I tried to determine the biaxial strain in the (100) plane at which InS (Pnnm) reaches an effective hole mass of 0.601 mₑ, allowing a deviation of 0.007 mₑ. All runs were done with PBE in GPAW. I could only run the calculations at 0, +1.2, +2.4 and +3.6 %.

My first run, at +2.4 %, gave 0.555 mₑ. The first result was too low. To see which direction would bring it up, I also calculated at 0 % and got 0.656 mₑ. The straight line through the two most recent points meets the target at about +1.3 %, so I chose +1.2 % as the nearest possible setting. This gave 0.600 mₑ. The result is within the tolerance, which ended the search after three runs.